This section records a search for the biaxial strain in the (001) plane that brings the mean nearest-neighbour distance of Cd4TeSe2S (Pm) to 2.6215 Å, with a tolerance of 0.0010 Å. All runs use PET-MAD-S 1.6 in UPET 0.3.1. Calculations are available only at the following settings: -2, -1, 0, +1 and +2 %.

The first setting tried is −1 %, and the value there is 2.6176 Å. As the result to date is too low, and because stretching a crystal usually moves its atoms apart, the search moves to +1 %. This gives 2.6322 Å.

A linear estimate based on the last two runs gives about −0.5 %. Taking the nearest available setting, 0 %, the result is 2.6246 Å. Neither −1 % nor 0 %, which are neighbouring settings, gives a result within the tolerance, although the target of 2.6215 Å lies between their values. The better of the pair is 0 %, giving 2.6246 Å. Interpolating linearly, the target would be met at about −0.4 %.